**Finding a crystal with a wanted volume per atom among crystals that contain palladium**

The question was which of 11 crystals that contain palladium has a volume per atom of 14.15 Å³, within 0.50 Å³. The volume per atom had to be calculated with MACE-MPA-0 in MACE for one candidate at a time. Each candidate's mean atomic mass, known in advance, is given below:

```
candidate           mean atomic mass (u)
NaPd2O3 (R-3m)                     47.30
ZnNiPd2 (P4/mmm)                   84.23
PdRh5 (P-3m1)                     103.49
Lu4MgZnPd2 (R-3m)                 125.30
FePd2Pt (Heusler)                 115.94
AgPdSn8 (C222)                    116.40
CoPd (P4/mmm)                      82.68
PdPtGe2 (Pmn2_1)                  111.69
Li2Pd3SO8 (R-3m)                   35.23
SrPdO2 (P4/mmm)                    56.51
PdSb (zinc blende)                114.09
```

The search was guided by a trend seen in earlier results for crystals that contain palladium, namely that a higher mean atomic mass mostly comes with a larger volume per atom.

1. I began with FePd2Pt, whose volume per atom came out as 15.18 Å³.
2. As the value was too high, I moved to PdPtGe2, whose mean atomic mass of 111.69 u is lower. It gave 16.63 Å³.
3. With PdPtGe2 the result moved the wrong way, contrary to expectation from the mean atomic mass. Other factors evidently play a part, and I carried on with the search. As the value was too high, I moved to PdRh5, whose mean atomic mass of 103.49 u is lower. It gave 14.32 Å³.

This crystal is therefore the one sought, found after three runs.